The aim was a volume per atom of 11.11 Å³ for HfTi2CN2 (P3m1), with a tolerance of 0.02 Å³, reached by varying the biaxial strain in the (0001) plane. All runs were done in SIESTA at the vdW-DF2 level. Runs were available for -1, 0, +1 and +2 %, and only for these.

A first run was made at 0 %. It gave 11.25 Å³.

The result up to this point was too high, and stretching a crystal usually gives it more volume. The search accordingly moved to -1 %, where the value was 11.10 Å³.

This was within the tolerance, and the search ended after two runs.